Among 11 crystals with the zinc-blende structure, we look for a transverse speed of sound of 1.126 km/s, within 0.200 km/s, and run SevenNet-0 in SevenNet on one candidate at a time.

The table lists the mean atomic mass of each candidate, which is already known.

| candidate | mean atomic mass (u) |
|---|---|
| GaP | 50.35 |
| InP | 72.90 |
| HgS | 116.33 |
| ZnS | 48.72 |
| BeTe | 68.31 |
| InN | 64.41 |
| AlN | 20.49 |
| BN | 12.41 |
| ZnO | 40.69 |
| GaN | 41.87 |
| ZnTe | 96.49 |

The choice follows a trend in earlier results for crystals with the zinc-blende structure: a higher mean atomic mass usually comes with a lower transverse speed of sound. BeTe comes first and gives 1.813 km/s. The result exceeds the target. We therefore pick InP, whose mean atomic mass is higher at 72.90 u, and obtain 2.603 km/s. Against expectation from the mean atomic mass, the value for InP lies further from the target. We carry on with the search. Since the value lies above the target, we choose a higher mean atomic mass and calculate ZnTe (96.49 u), which gives 1.702 km/s. A linear estimate from the last two results suggests a mean atomic mass of about 111.57 u. Among those left, HgS is closest with 116.33 u. Its result is 1.083 km/s. This crystal is the one the search looks for, so it ends here.